The question is which of 9 crystals of space group R3 has a mean nearest-neighbour distance of 2.413 Å, within 0.020 Å. The mean nearest-neighbour distance is calculated for one candidate at a time with PET-OMat-S+D3(BJ) in UPET 0.3.1. The following table lists the candidates with their previously known mean atomic mass.

```
candidate   mean atomic mass (u)
Zn2SiGeSe6                    71
Li2TaSbO6                     41
AlGaIn2S6                     52
AlGa4InP6                     51
MgZnSiGeO6                    29
AlIn3S6                       56
BiSb3I12                     131
ScGaIn2O6                     44
TaNbAg2O6                     59
```

For crystals of space group R3, the mean nearest-neighbour distance is mostly larger where the mean atomic mass is higher, according to earlier results. This relation informs the selection.

The search starts with AlIn3S6, for which the calculation gives 2.465 Å. The result lies above the target. Moving to a lower mean atomic mass, the next candidate is AlGaIn2S6 (52 u), which gives 2.418 Å. The crystal thus meets the target of 2.413 Å, and the search concludes.